# Dependence of the mean nearest-neighbour distance of CoNi4Si10 (R-3m) on the strain along [0001] under uniaxial stress

The aim is to find the strain along [0001] under uniaxial stress at which the mean nearest-neighbour distance of CoNi4Si10 (R-3m) reaches 2.3139 Å, within 0.0010 Å. Calculations with MACE-MPA-0 in MACE are used to answer this. Calculations are available only at the settings -3, -2, -1 and 0 %.

The search begins at 0 %, where the result is 2.3346 Å. The value so far is too high. Since stretching a crystal usually moves its atoms apart, the next run used -1 %, which gave 2.3291 Å. A linear estimate from the last two results places the target near -3.8 %. The closest setting that can be used is -3 %, and it yields 2.3140 Å. Since this value is within the tolerance of the target value, no further runs are needed.

Each run mentioned above appears in the table below, listed in the order of its calculation.

<table>
<tr><th>strain (%)</th><th>mean nearest-neighbour distance (Å)</th></tr>
<tr><td>0</td><td>2.3346</td></tr>
<tr><td>-1</td><td>2.3291</td></tr>
<tr><td>-3</td><td>2.3140</td></tr>
</table>